### Locating a required band gap among sheets that contain selenium

Exercise: which of 11 sheets that contain selenium has a band gap of 1.74 eV, within 0.07 eV? The band gap is calculated with r2SCAN+D3(BJ) in GPAW, one candidate at a time.

Start from mean nearest-neighbour distance, known for each candidate from earlier calculations.

\begin{tabular}{lrr}
\hline
candidate & form & mean nearest-neighbour distance (Å) \\
\hline
Ga4Se3S & 4 layers & 2.411 \\
GeSnBi4Se8 & 2 layers & 2.817 \\
InSbTe2Se & 2 layers & 2.918 \\
GaSe & 4 layers & 2.445 \\
TiSe2 & 3 layers & 2.547 \\
WSeS & single layer & 2.450 \\
GaTlTeSe & 2 layers & 2.650 \\
Ga6TeSe5 & single layer & 2.460 \\
HgSnSe2 & 3 layers & 2.675 \\
GeSe2 & parallel, Se over Se & 2.549 \\
In2SeS & turned 180°, S over In & 2.582 \\
\hline
\end{tabular}

Earlier results for sheets that contain selenium show that a larger mean nearest-neighbour distance mostly goes with a smaller band gap. This guides the choice.

1. First, In2SeS. Its band gap comes out as 1.64 eV.
2. This is too low, so a crystal with a smaller mean nearest-neighbour distance comes next: GeSe2, with a mean nearest-neighbour distance of 2.549 Å. It gives 0.16 eV.
3. The value for GeSe2 is further off than before, against the rule of thumb. Mean nearest-neighbour distance is not all that matters, and the search continues. To bring the value up, we choose a smaller mean nearest-neighbour distance. Ga4Se3S has 2.411 Å and gives 1.75 eV.

So Ga4Se3S is the crystal sought: 1.75 eV, found after three runs.